Which of 9 crystals of three elements reaches an effective electron mass of 0.67 mₑ, within 0.02 mₑ? Candidates are calculated one after another with PBE in GPAW. For each candidate, the band gap is available from earlier calculations. The values are as follows.

\begin{tabular}{lr}
\hline
candidate & band gap (eV) \\
\hline
Al4SiO8 (C2/m) & 4.516 \\
Al2InAs3 (I-4m2) & 0.850 \\
Ta2ZnO6 (P4\_2/mnm) & 2.866 \\
ZnAl2Se4 (I-4) & 2.142 \\
B2PN (Ima2) & 0.320 \\
Al2CS (P3m1) & 1.655 \\
TaGaC2 (R3m) & 0.631 \\
YSbO4 (P2/c) & 2.567 \\
Mg4H3F5 (Imm2) & 5.133 \\
\hline
\end{tabular}

The choice is guided by earlier results for crystals of three elements: where the band gap is larger, the effective electron mass is mostly larger as well.

ZnAl2Se4 is calculated first and gives 0.18 mₑ. The result is below target. Next is Mg4H3F5, with a larger band gap of 5.133 eV, giving 0.66 mₑ. The target is met within the tolerance, and this crystal ends the search.